Which of 13 crystals of space group P-3m1 has a shear modulus of 87.6 GPa, within 4.0 GPa? Candidates are calculated one after another with SevenNet-l3i5, run in SevenNet. Values of mean nearest-neighbour distance from earlier calculations are given for each candidate in the table below.

```
candidate    mean nearest-neighbour distance (Å)
Zr3HfTi2N6                                2.2165
Ag3Bi2SbTe6                               3.0596
KTlBr2                                    3.3792
FeCo2Si6                                  2.3112
CdGe2Te3                                  3.0140
Hf2VC3                                    2.2283
Ti3NbAl2C2                                2.3142
Sc2AlN3                                   2.1630
ScGaCu2O4                                 1.9056
NiCu2PdSn4                                2.6073
Hf3Mo3Si2C4                               2.2817
TaMoC2                                    2.2418
ScGa2InO6                                 2.0013
```

Among crystals of space group P-3m1, a larger mean nearest-neighbour distance has mostly gone with a lower shear modulus in earlier results. The choice is guided by this.

First candidate: Ti3NbAl2C2. Result: 70.6 GPa.

Below target, so the next candidate has a smaller mean nearest-neighbour distance: Sc2AlN3 at 2.1630 Å, giving 104.3 GPa.

A straight line through the last two results puts the target at a mean nearest-neighbour distance of about 2.2379 Å. Of those left, TaMoC2 comes nearest (2.2418 Å) and gives 122.7 GPa.

Against the rule of thumb, TaMoC2 moved the result away from the target. Clearly the mean nearest-neighbour distance is not the only factor, and the search goes on. Since the last value exceeds the target, a candidate with a larger mean nearest-neighbour distance is chosen. FeCo2Si6 (2.3112 Å) gives 23.3 GPa.

Since the last value falls short of the target, a candidate with a smaller mean nearest-neighbour distance is chosen. Hf3Mo3Si2C4 (2.2817 Å) gives 90.0 GPa.

The target is met by Hf3Mo3Si2C4, at 90.0 GPa. The search ends after five runs.